Determination of the thickness of a film with (010) faces at which MgZnO2 (Pmc2_1) attains a specified band gap

Calculations with r2SCAN in VASP 6.6.1 are used to establish the thickness of a film with (010) faces that gives MgZnO2 (Pmc2_1) a band gap of 2.18 eV, to within 0.02 eV. No settings other than 5.6, 11.2, 16.8 and 22.4 Å are available for runs.

The search is begun at 22.4 Å, where 2.12 eV is found.

The first run was made at an extreme of the available settings, and the value obtained was too low. Only the settings on one side therefore remain, and 11.2 Å is taken next. It gives 2.19 eV.

With this result inside the tolerance, the search is complete after two runs.